The task is to find the biaxial strain in the (001) plane at which Mg2ZnCl6 (C2/m) has a minimum direct gap of 4.69 eV, within 0.02 eV. I use LDA calculations in GPAW for it. The geometries are those relaxed with PBE+D3(BJ), a separate step with another method. Keep in mind that the setup allows -2, -1, 0, +1 and +2 % and nothing else.

Starting at 0 %, I get a value of 4.55 eV. That is too low, and one run does not tell me which way to go, so I make a second run at +2 %. It gives 4.28 eV. A straight line through the last two results points to about -1.0 %. I run -1 %, the closest setting available, and it gives 4.68 eV. This lies within the tolerance, so I stop the search.

The table below lists all the runs I describe above, in the order I ran them.

| strain (%) | minimum direct gap (eV) |
|---|---|
| 0 | 4.55 |
| 2 | 4.28 |
| -1 | 4.68 |